Adjustment of thickness of a film with (11-20) faces to reach a prescribed work function for CoNi (WC type)

For CoNi (WC type), the thickness of a film with (11-20) faces giving a work function of 4.53 eV within 0.01 eV is located with PBEsol calculations in Quantum ESPRESSO. Calculations can be carried out only at 3.7, 4.9, 6.1 and 7.3 Å.

The calculation at 6.1 Å yields 4.57 eV.
Too high. A second run at 3.7 Å is needed to establish the direction and gives 4.66 eV.
Going the other way, a run at 7.3 Å gives 4.53 eV.
This result lies within the tolerance of the target value, so no further runs were made.

A complete list of the runs, in chronological order, is given below.

| thickness (Å) | work function (eV) |
|---|---|
| 6.1 | 4.57 |
| 3.7 | 4.66 |
| 7.3 | 4.53 |